Using FLEUR with LDA, I determine which of 12 crystals of four elements has a net spin moment per atom of 0.983 μB, to within 0.040 μB, by calculating one candidate after another. For the structures, I used those obtained earlier by relaxation with PBEsol.

The table below lists the density of states near the Fermi level of each candidate, taken from earlier calculations.

```
candidate	DOS within 0.2 eV of the Fermi level (states/eV per atom)
MnCoNi2B4 (Pm)	0.5
Sr2RuSnO6 (I4/m)	0.5
TiTaN2O (Fmmm)	0.6
Mn2Ni4PdPt (Pmmm)	1.2
Ba2CaOsO6 (Fm-3m)	0.7
TbNi2B2C (I4/mmm)	1.8
TiCrCN (R3m)	0.7
AlFePtRh (Pmmm)	1.0
MnFe2CoGe2 (P3m1)	0.7
ZrTiMo2N4 (P3m1)	0.5
Hf2Nb2CrN5 (I4/mmm)	0.5
MnCoRu2Ge2 (P3m1)	0.5
```

In earlier results for crystals of four elements, the ones with a higher density of states near the Fermi level have mostly shown a larger net spin moment per atom. This guides which candidate I try next.

I begin with MnCoRu2Ge2 and obtain a net spin moment per atom of 0.667 μB. With the result below the target, I go to a higher density of states near the Fermi level and calculate Ba2CaOsO6 (0.7 states/eV per atom). It gives 0.034 μB. The result for Ba2CaOsO6 went against the expected direction, so the density of states near the Fermi level is not all that matters. I carry on with the search. Since the result falls short of the target, I choose TbNi2B2C, with a higher density of states near the Fermi level of 1.8 states/eV per atom. It yields 0.964 μB. With this crystal the target is met, and I end the search after three runs.